### Search for a target effective electron mass among crystals of four elements

Which of 12 crystals of four elements has an effective electron mass of 0.72 mₑ, within 0.05 mₑ? The effective electron mass is calculated for one candidate at a time with WC in SIESTA. Before these calculations, the structures were relaxed with PBEsol. Earlier calculations give the following band gaps for the candidates.

```
candidate     structure  band gap (eV)
Na2TaNbO6            R3          2.507
Al4GaAs2P3          R3m          0.996
YScGaN3            Imm2          0.842
AlCuTeS      I2_12_12_1          0.832
Ba3ZrSn2O9       P4/mmm          1.344
LaYSc2O6           P3m1          3.242
Al2Ga2SbAs3        Fmm2          0.673
BaSrHf2O6         Fm-3m          3.571
Al3GaIn2P6         P31m          1.438
Lu2VPO8           I-4m2          3.031
Ga2CdGeN4           I-4          0.951
SrHf2SnO6          Pmm2          2.774
```

In earlier results for crystals of four elements, those with a larger band gap mostly showed a larger effective electron mass. Candidates are chosen with this in mind.

Starting with Al4GaAs2P3, the result is 0.33 mₑ. Too low, so the search turns to a larger band gap, choosing Ba3ZrSn2O9 (1.344 eV), which gives 0.24 mₑ. Ba3ZrSn2O9 moves the result away from the target, so more than band gap matters. To raise the result, Na2TaNbO6, with a larger band gap of 2.507 eV, is calculated next: 0.60 mₑ. The last two results, joined by a straight line, point to a band gap near 2.895 eV. Among those left, SrHf2SnO6 at 2.774 eV is closest, and it gives 0.70 mₑ. This crystal is therefore the one sought, and the search ends.